We looked for the pressure at which the maximum zone-centre phonon frequency without LO shift of SiO2 (Pa-3) comes to 824.03 cm⁻¹, allowing a tolerance of 0.90 cm⁻¹. Each run used PBEsol in VASP. Calculations are available only at the following settings: 0, 1.5, 3 and 6 GPa.

At 0 GPa, the starting point, the result is 806.55 cm⁻¹. The first run sat at one end of the available settings and its value came out too low. That leaves only the settings on one side, so the next run uses 1.5 GPa, which gives 810.94 cm⁻¹. A straight-line estimate through the last two runs lands at about 6.0 GPa. Since 6 GPa is the nearest available setting, that was run next, giving 823.97 cm⁻¹. That is close enough to the target of 824.03 cm⁻¹, and the search ends.